The task is to find the pressure at which TaNbRu2 (I4/mmm) has a volume per atom of 15.51 Å³, within 0.03 Å³. The calculations use PBE in VASP. The available settings are limited to 0, 2.5, 5, 7.5 and 10 GPa.

The search starts at 0 GPa. The result is 15.97 Å³. So far the value is too high. It is known that pressure lowers the volume per atom. This points to 5 GPa as the next setting. The result is 15.66 Å³. A straight line through the last two runs reaches the target near 7.4 GPa. The nearest available setting is 7.5 GPa, which gives 15.52 Å³. The result is close enough to the target. No further runs are needed.